Among 14 lead-doped crystals, one with a change in volume per atom of 4.950 % (tolerance 0.100 %) is sought. Each candidate is calculated in turn with PBE in VASP. Each candidate's distance to the site's neighbours, taken from earlier calculations, is listed below.

| candidate | crystal structure | defect | mean distance to neighbours (Å) |
|---|---|---|---|
| AlGa | Aem2 | Pb-doped, cell of 32 atoms | 3.232 |
| Al2Ga3Sb5 | R3m | Pb-doped, cell of 30 atoms | 2.964 |
| AlIn2SbP2 | I-4m2 | Pb-doped, cell of 30 atoms | 2.828 |
| Ga3In3Sb4P2 | C222 | Pb-doped, cell of 24 atoms | 2.918 |
| Al6CoAg3 | P3m1 | Pb-doped, cell of 30 atoms | 2.611 |
| Sc3In2N5 | C2/m | Pb-doped, cell of 30 atoms | 2.421 |
| Al3GaSb4 | R3m | Pb-doped, cell of 32 atoms | 2.942 |
| Y3Sc2AlN6 | P3m1 | Pb-doped, cell of 36 atoms | 2.461 |
| AlBN2 | P-4m2 | Pb-doped, cell of 32 atoms | 2.163 |
| ScInCu2 | Heusler | Pb-doped, cell of 32 atoms | 2.859 |
| NaAu2 | cubic Laves | Pb-doped, cell of 24 atoms | 3.357 |
| SiSn | P3m1 | Pb-doped, cell of 24 atoms | 2.863 |
| TiTaAl6 | P4/mmm | Pb-doped, cell of 32 atoms | 2.934 |
| CuAgO | Cmme | Pb-doped, cell of 24 atoms | 2.465 |

Guide: for lead-doped crystals, earlier results show a smaller change in volume per atom mostly where the distance to the site's neighbours is larger.

Pb-doped ScInCu2 comes first and yields 0.831 %.

Below the target, so a smaller distance to the site's neighbours is needed: Pb-doped AlBN2, at 2.163 Å, gives 4.889 %.

This matches 4.950 % within the tolerance, so this crystal is the one looked for.